The aim was to find, among 10 crystals of two elements, a crystal whose band gap equals 1.345 eV to within 0.040 eV. Each candidate was calculated in turn using MS2 in VASP. All calculations were carried out on structures relaxed beforehand with PBE+D3(BJ). Below, the candidates are listed together with their previously known mean atomic mass.

| candidate | structure | mean atomic mass (u) |
|---|---|---|
| SnSe2 | CdI2 type | 92.22 |
| SiP | Cmc2_1 | 29.53 |
| RuSe2 | Pa-3 | 86.34 |
| Sb2Te3 | Pnma | 125.26 |
| RuSe2 | P6_3/mmc | 86.34 |
| WS2 | P6_3/mmc | 82.65 |
| InSe | R3m | 96.90 |
| ZrS2 | CdI2 type | 51.78 |
| HfS2 | CdI2 type | 80.87 |
| SbTe | P6_3/mmc | 124.68 |

For crystals of two elements, previous calculations indicate that those with a higher mean atomic mass mostly have a smaller band gap, and the next candidate was chosen on this basis.

1. The first candidate, WS2, gave a band gap of 1.004 eV.
2. To raise the value, a candidate with a lower mean atomic mass was selected. ZrS2, with 51.78 u, gave 0.876 eV.
3. The calculation for ZrS2 moved the result in the wrong direction, showing that other factors besides the mean atomic mass play a part. The search went on. Since the value was too low, SiP was calculated next, its mean atomic mass of 29.53 u being lower. The result was 1.356 eV.

As the value lies within the tolerance, this is the crystal sought, found after three runs.